Suppose we want a crystal with a Fermi velocity of 8.41 ×10⁵ m/s, give or take 0.30 ×10⁵ m/s, among 11 crystals of the Cu3Au type. We calculate the Fermi velocity of the candidates one by one with WC, using Quantum ESPRESSO. Before these calculations, the structures had been relaxed with another method, PBEsol.

The table below gives the known mean atomic mass of each candidate.

| candidate | mean atomic mass (u) |
|---|---|
| Fe3Pt | 90.7 |
| MgAg3 | 87.0 |
| Fe3Ni | 56.6 |
| Cu3Au | 96.9 |
| CoNi3 | 58.8 |
| Ni3Si | 51.0 |
| Fe3Au | 91.1 |
| Al3Rh | 46.0 |
| AuPt3 | 195.6 |
| MnNi3 | 57.8 |
| Ag3Au | 130.1 |

For crystals of the Cu3Au type, earlier results show that the mean atomic mass and the Fermi velocity mostly rise together, so that a higher mean atomic mass goes with a higher Fermi velocity. We used this trend to pick the next candidate.

The first candidate is Al3Rh, and its Fermi velocity comes out as 6.16 ×10⁵ m/s. The result is below the target. Following the rule of thumb, we turn to a higher mean atomic mass and try CoNi3 (58.8 u), which gives 2.39 ×10⁵ m/s. Against the rule of thumb, CoNi3 takes us further from the target. The mean atomic mass is clearly not the whole story, but the search goes on. Since we are below the target, we look for a higher mean atomic mass. For Ag3Au it is 130.1 u, and the result is 10.73 ×10⁵ m/s. From a linear estimate based on the last two results, a mean atomic mass of about 110.3 u should reach the target. The best match left is Cu3Au, at 96.9 u, which gives 8.43 ×10⁵ m/s. That matches the target of 8.41 ×10⁵ m/s, and so this crystal is the one sought. The search took four runs in total.